Runs with GLLB-SC in GPAW 26.7.0 determine the biaxial strain in the (111) plane at which SiPbO3 (cubic perovskite) has a band gap of 3.16 eV, within 0.03 eV. A separate method, PBE, supplies the relaxed crystal structures used here. Runs are possible at -1.6, -0.8, 0, +0.8 and +1.6 % only.

The initial setting is +0.8 %, and the result is 3.04 eV. Too low so far. Since one run cannot show the direction, the search tries 0 % next, which gives 3.17 eV. This result is close enough to 3.16 eV, and the search ends after two runs. An interpolation between the runs puts the exact value of 3.16 eV near +0.062 %.